**Adjusting biaxial strain in the (100) plane to reach a target volume per atom for ZrHfTi2O8 (C222)**

This search looks for the biaxial strain in the (100) plane at which the volume per atom of ZrHfTi2O8 (C222) equals 12.82 Å³ within 0.02 Å³. Each run is a PBE calculation in VASP 6.6.1. The available settings are -2, -1, 0, +1 and +2 %. I cannot run the calculation at any other value.

The first run, at 0 %, gives 13.04 Å³. The value so far is too high. Since stretching a crystal usually gives it more volume, I moved to −2 %, which gave 12.81 Å³. The search is complete after two runs, as the result falls within the tolerance. If I interpolate between the runs, exactly 12.82 Å³ corresponds to roughly −1.91 %.